The formation energy of 10 crystals that contain copper is calculated one by one with optPBE-vdW in VASP 6.6.1 until one comes within 0.070 eV/atom of -0.364 eV/atom. Earlier calculations provide the mean nearest-neighbour distance for every candidate, as listed in the table.

```
candidate   structure  mean nearest-neighbour distance (Å)
In2Cu2Te3S         C2                                2.507
BaAl3Cu          I4mm                                2.777
TiCuW          P4/nmm                                2.660
CrCoCuS4         P222                                2.185
Cu4SiGeTe6         Cm                                2.590
ScIn2Cu3O6       C2/m                                1.942
Y2AlCu3O6        C2/m                                1.936
TiCuMo         P4/nmm                                2.653
TiNbCu         P4/nmm                                2.709
TiTaCu         P4/nmm                                2.715
```

Earlier results for crystals that contain copper show that those with a larger mean nearest-neighbour distance mostly have a higher formation energy. This guides the choice of the next candidate. Starting with Cu4SiGeTe6, the calculation gives -0.072 eV/atom. The result lies above the target. The next candidate therefore has a smaller mean nearest-neighbour distance: In2Cu2Te3S, at 2.507 Å, which gives -0.326 eV/atom. With this, the search has found the crystal it was looking for after two runs.